## Tuning the density of GaBAs2 (R3m) by varying the pressure

The task is to find the pressure at which GaBAs2 (R3m) has a density of 5.7 g/cm³, within 0.1 g/cm³. For this, calculations are made with PBE in Quantum ESPRESSO. Calculations can be run only at the following settings: 0, 3, 6 and 12 GPa.

To begin with, a calculation is made at 0 GPa. It gives 5.1 g/cm³. The result obtained so far is too low. This can be corrected by using the fact that pressure raises the density. On that basis 3 GPa is chosen, giving 5.3 g/cm³. The last step went in the right direction but not far enough. The next run is therefore made further on, at 12 GPa, and gives 5.7 g/cm³. The required accuracy has been reached, and the search is finished with three runs.

The runs are collected in the following table in the order in which they were carried out.

```json
[
  {"pressure (GPa)": 0, "density (g/cm³)": 5.1},
  {"pressure (GPa)": 3, "density (g/cm³)": 5.3},
  {"pressure (GPa)": 12, "density (g/cm³)": 5.7}
]
```